Which of 12 crystals with the wurtzite structure has a maximum zone-centre phonon frequency without LO shift of 340.4 cm⁻¹, within 30.0 cm⁻¹? The maximum zone-centre phonon frequency without LO shift is calculated with MACE-MPA-0 in MACE, one candidate at a time. The bulk modulus of every candidate is already known from earlier calculations. The table lists these values.

| candidate | bulk modulus (GPa) |
|---|---|
| AcN | 56.6 |
| AlP | 91.9 |
| CdTe | 33.1 |
| InSb | 39.5 |
| SnC | 118.7 |
| CdS | 51.1 |
| CdSe | 39.2 |
| BeO | 186.8 |
| SiC | 217.8 |
| GeC | 176.9 |
| MgTe | 34.4 |
| BAs | 165.5 |

Among crystals with the wurtzite structure, a higher bulk modulus mostly goes with a higher maximum zone-centre phonon frequency without LO shift, as earlier results show. The search uses this to pick candidates.

For the first candidate, AlP, the result is 397.4 cm⁻¹.

This is too high, so the next candidate has a lower bulk modulus: CdS, at 51.1 GPa. It gives 274.1 cm⁻¹.

A straight line through the last two results puts the target at a bulk modulus of about 73.0 GPa. Of the remaining candidates, AcN comes nearest, at 56.6 GPa, and gives 352.2 cm⁻¹.

The match is within the tolerance, so the search over crystals is complete.